The search covers 10 crystals of space group P2_1/c. The goal is a minimum direct gap of 4.29 eV, within 0.10 eV. One by one, candidates get an HSE06 calculation in VASP. Before these calculations, the structures had been relaxed with r2SCAN. Here are the candidates with their mean atomic mass, which is already known.

```
candidate,mean atomic mass (u)
RhAs2,84
AgP2,57
CuBO2,27
LaTaO4,64
TaSN,76
AuO,106
LiBO2,12
HfSe2,112
ScTaO4,48
Ba2Bi2O5,86
```

Earlier results for crystals of space group P2_1/c show a pattern. Those with a higher mean atomic mass mostly have a smaller minimum direct gap. This guides the choice of the next candidate.

First up is LiBO2, with a minimum direct gap of 7.56 eV. The result is above the target. We turn to a crystal with a higher mean atomic mass: LaTaO4, at 64 u. Its result is 4.25 eV. That is close enough to 4.29 eV. The search among the crystals ends here.